The search covers 14 crystals that contain nitrogen, and ends when a candidate with a density of 11.908 g/cm³, within 0.300 g/cm³, is found. Each MACE-MPA-0 calculation is done in MACE.

The candidates are listed below with their mean atomic mass, which is already known.

| candidate | structure | mean atomic mass (u) |
|---|---|---|
| Ga3P2N | Imm2 | 47.5 |
| Al3Ga3In2N8 | Pm | 39.5 |
| Zr3Hf2N5 | C2/m | 70.1 |
| TiAl2N3 | Pmmn | 24.0 |
| Hf3WMo2N6 | P3 | 82.9 |
| TaV4CN4 | P3m1 | 45.3 |
| Ta2WMoN4 | Pmm2 | 87.2 |
| AlIn2BN4 | I-4 | 40.4 |
| Ge3Sn3N8 | P-6 | 49.0 |
| Hf2NbVN4 | Pmm2 | 69.6 |
| Al2Ga3InSb3N3 | P31m | 65.4 |
| TaV2CN2 | P3m1 | 53.8 |
| Hf2Ti2WN5 | Imm2 | 70.7 |
| TiNbN2 | Fd-3m | 42.2 |

Candidates are picked using a trend seen in earlier results for crystals that contain nitrogen, where a higher mean atomic mass mostly goes with a higher density. First, TiAl2N3 is calculated: 4.486 g/cm³. This is too low, so a crystal with a higher mean atomic mass is tried next: Hf2NbVN4, whose mean atomic mass is 69.6 u. It gives 10.667 g/cm³. A linear estimate from the last two results points to a mean atomic mass of roughly 78.8 u. The closest remaining candidate is Hf3WMo2N6, at 82.9 u, which gives 11.944 g/cm³. This crystal is therefore the one that was looked for, and no further candidates need checking.